The search covers 12 crystals of space group P6_3/mmc. The goal is a formation energy of -2.933 eV/atom, within 0.080 eV/atom. Each candidate is calculated in turn with r2SCAN in the unnamed plane-wave code.

Earlier calculations give the mean nearest-neighbour distance for each candidate. They are listed below.

| candidate | mean nearest-neighbour distance (Å) |
|---|---|
| Ti2InN | 2.3146 |
| Ti4AlN3 | 2.1790 |
| GaInTe3 | 2.8353 |
| AlAuS2 | 2.3272 |
| Ga2CS | 2.2789 |
| GaInSe3 | 2.5961 |
| ScCr2 | 2.6190 |
| LiLaO2 | 1.9468 |
| GaInS3 | 2.4576 |
| AgCl | 2.6116 |
| Hf2SnC | 2.4748 |
| ThHfPd6 | 2.8251 |

Among crystals of space group P6_3/mmc, those with a larger mean nearest-neighbour distance mostly have a higher formation energy. Earlier results show this. The search uses it.

The search starts with Hf2SnC, whose formation energy is -0.861 eV/atom.

The result is above the target, so a crystal with a smaller mean nearest-neighbour distance comes next. This is LiLaO2, with 1.9468 Å. Its result is -2.926 eV/atom.

This is the crystal sought. The search took two runs.